At which biaxial strain in the (001) plane does the basal-plane lattice thermal conductivity at 300 K of Sc2InN3 (I4/mmm) come to 13.97 W/(m K), within 0.30 W/(m K)? Calculations with PET-OMat-S in UPET answer this. The available settings are limited to -0.75, 0, +0.75 and +1.5 %, and no runs are possible between or beyond them.

Starting at 0 %, the calculation gives 14.93 W/(m K). The value is too high, and a single run does not indicate the direction. A second run at +0.75 % therefore follows, and it gives 13.39 W/(m K). Between 0 % and +0.75 %, two adjacent settings, the result passes through 13.97 W/(m K), yet neither setting lands within the tolerance. The closest result is 13.39 W/(m K), from +0.75 %. A linear estimate places 13.97 W/(m K) at roughly +0.47 %.